C (diamond): strain normal to the plane as a function of biaxial strain in the (001) plane

The question addressed was at what biaxial strain in the (001) plane the strain normal to the plane of C (diamond) would be −0.7 %, with a tolerance of 0.1 %. It was answered by a series of GFN1-xTB calculations in tblite 0.8.0. Runs were possible only at the following settings: -1.6, -0.8, +0.8 and +1.6 %.

A first calculation was carried out at +0.8 % and gave −0.4 %.

The current value was too high, and because a crystal that is stretched in a plane usually gets thinner across it, the search turned to the side this implied. At +1.6 % the result was −0.8 %. As this was within the tolerance, the search stopped at that point.